Finding the strain along [0001] under uniaxial stress that sets the volume per atom of WMoN2 (P6_3/mmc)

This search looks for the strain along [0001] under uniaxial stress at which WMoN2 (P6_3/mmc) has a volume per atom of 10.22 Å³, within 0.01 Å³. Each run uses PET-OMat-S in UPET 0.3.1. Runs are available only at -1.5, -0.75, 0, +0.75 and +1.5 %.

Starting at −1.5 %, the calculation gives 10.10 Å³.

The last result was too low. The next setting was chosen on the side indicated by a known effect. That effect is that stretching a crystal usually gives it more volume. With −0.75 %, the value is 10.14 Å³.

A straight line through the last two results meets the target near +0.75 %. The run at +0.75 % gives 10.21 Å³.

The target of 10.22 Å³ is reached within the tolerance. The search ends here after three runs.